The density of ZrHfO4 (P-4m2) depends on the biaxial strain in the (001) plane. We look for the biaxial strain in the (001) plane at which it equals 7.872 g/cm³, within 0.030 g/cm³. All runs use PET-OMat-S+D3(BJ) in UPET 0.3.1. The calculations are limited to the settings 0, +1.5, +3 and +4.5 %.

Start with a run at 0 %. This gives 8.272 g/cm³.

We have a value that is too high. It is known that stretching a crystal usually lowers its density. That points the search toward +3 %. With +3 % we obtain 7.884 g/cm³. The tolerance is met. The search took two runs.